# Target density of states near the Fermi level within a set of crystals that contain bromine

This report tracks a search among 10 crystals that contain bromine for a density of states near the Fermi level of 0.141 states/eV per atom within 0.030 states/eV per atom, using r2SCAN in GPAW, one candidate per run. Before these calculations, all structures had been relaxed with PBEsol. Each candidate's mean atomic mass is known beforehand:

| candidate | mean atomic mass (u) |
|---|---|
| Ni2BrN (P3m1) | 52.82 |
| CsScBr2Cl (P4/mmm) | 74.62 |
| Cu2AsBr (P3m1) | 70.48 |
| Rb2SbBr6 (Fm-3m) | 85.79 |
| Au2BrCl (Amm2) | 127.32 |
| Ga2SbBr (R-3m) | 85.28 |
| Co2BrN (P3m1) | 52.94 |
| Fe2AsBr (P-6m2) | 66.63 |
| Hg2AsBr (P3m1) | 139.00 |
| KTiPBr (R3m) | 49.46 |

The choice is guided by earlier results for crystals that contain bromine: there, a higher mean atomic mass mostly means a lower density of states near the Fermi level.

The first candidate is KTiPBr, with a density of states near the Fermi level of 0.318 states/eV per atom.

Too high. We move to a higher mean atomic mass and take Fe2AsBr (66.63 u), which gives 1.165 states/eV per atom.

The result for Fe2AsBr moved away from the target, against the rule of thumb, so mean atomic mass is not all that counts. The search continues. Since the value is too high, we pick Hg2AsBr, whose mean atomic mass is higher at 139.00 u. The result is 0.133 states/eV per atom.

This is the crystal that was looked for, and the search ends.